For CaZn2P2 (P-3m1), the minimum direct gap depends on the strain along [0001] under uniaxial stress. This search finds the strain along [0001] under uniaxial stress that gives a minimum direct gap of 0.94 eV, within 0.01 eV. The calculations are done with WC in FLEUR MaX-R8.1. PBEsol was used for an earlier relaxation of the crystal structures. Calculations are restricted to the settings -3, -2, -1 and 0 %.

Run one uses 0 %. It yields 1.00 eV. An extreme setting was used first. Its result is too high. This leaves the settings on one side only. The workflow selects -2 % from them and obtains 0.83 eV. A straight line through the last two runs reaches the target at about -0.7 %. The nearest available setting is -1 %. The run at -1 % gives 0.94 eV. This meets the tolerance. The workflow ends the search.